Target: a density of 6.0 g/cm³, with a tolerance of 0.1 g/cm³. Candidates: 9 crystals of space group P-4m2. Each is calculated in turn with BEEF-vdW in VASP. The table below gives the known mean atomic mass of every candidate.

| candidate | mean atomic mass (u) |
|---|---|
| Ti2PdPtGe2 | 90.4 |
| InCuSe2 | 84.1 |
| AlGaIn2Sb4 | 101.7 |
| TaSiGe2 | 88.6 |
| TlCuS2 | 83.0 |
| AlGaIn2As4 | 78.3 |
| Ta5Pt2W | 184.8 |
| AlGaIn2P4 | 56.3 |
| GaInAs2 | 83.6 |

For crystals of space group P-4m2, earlier results show that the density is mostly higher where the mean atomic mass is higher. We let this guide the search.

1. The first candidate is TlCuS2, with a density of 5.8 g/cm³.
2. The result is below the target, which points to a crystal with a higher mean atomic mass. For InCuSe2, with a mean atomic mass of 84.1 u, the value obtained is 5.3 g/cm³.
3. Contrary to the rule of thumb, InCuSe2 takes us further from the target. The mean atomic mass is clearly not the only factor, and we continue. Because the result is too low, Ti2PdPtGe2 is calculated next. Its mean atomic mass of 90.4 u is higher, and it yields 8.4 g/cm³.
4. That result is too high, so a crystal with a lower mean atomic mass comes next: TaSiGe2, whose mean atomic mass is 88.6 u. It gives 6.1 g/cm³.

The value is within the tolerance, so the search ends with this crystal after four runs.